### Finding the strain along [001] under uniaxial stress that gives HfZnCu2Se4 (I-4) the right band gap

At what strain along [001] under uniaxial stress does HfZnCu2Se4 (I-4) arrive at a band gap of 1.00 eV, give or take 0.01 eV? The search below answers this with PBEsol calculations in VASP. Because runs can only be performed at -2, -1, 0, +1 and +2 %, the question comes down to choosing among these settings.

Starting at 0 %, the calculation returns 1.02 eV. Too high, then. With just one result there is no telling which way to turn, so the search tries +2 % next and obtains 0.97 eV. A linear estimate from the last two runs points to roughly +0.8 %, so the next run uses the nearest available setting, +1 %, and yields 1.00 eV. With that, the target of 1.00 eV is met within the tolerance, and three runs turned out to be enough.

Gathered in one place, the runs look like this, listed from first to last.

```
strain (%)  band gap (eV)
0                    1.02
2                    0.97
1                    1.00
```